Finding a match for a specified minimum direct gap among crystals of three elements

To find a crystal among 8 crystals of three elements whose minimum direct gap equals 1.396 eV within 0.100 eV, we calculated the minimum direct gap candidate by candidate using DD-r2SCANH in the unnamed plane-wave code. Prior to these calculations, the crystal structures were relaxed with r2SCAN+D3(BJ). The known values of the mean atomic mass for the candidates are collected in the following table.

```
candidate  structure  mean atomic mass (u)
ZnH6C2        P2_1/c                    11
GaInTe3       Cmc2_1                   113
H2C7S6           P-1                    19
H2Se6C7          P-1                    37
GaInS3        Cmc2_1                    56
HfTiS6            Pm                    52
H10C15O2         P-1                     8
HfTiO6            Pm                    40
```

The choice of candidates was guided by earlier results for crystals of three elements, in which a higher mean atomic mass mostly goes together with a smaller minimum direct gap.

For the first candidate, HfTiO6, we obtain a minimum direct gap of 4.889 eV. This is above the target, so we turned to a crystal with a higher mean atomic mass, namely GaInTe3 (113 u), which gives 1.342 eV. This candidate is accordingly the crystal in question, which brought the search to an end.